**Dependence of the density of SiGe (wurtzite) on the strain along [11-20] under uniaxial stress**

For SiGe (wurtzite), the strain along [11-20] under uniaxial stress is varied until the calculated density equals 3.93 g/cm³ within 0.01 g/cm³. All runs use PBEsol in GPAW. Calculations are available only at the settings -1.2, 0, +1.2 and +2.4 %.

The search begins at 0 %, where the result is 3.90 g/cm³.

It is established that stretching a crystal usually lowers its density. Since the value so far is too low, the search moved to -1.2 %, where the calculation gave 3.93 g/cm³. This is close enough to the target of 3.93 g/cm³, and the search stops.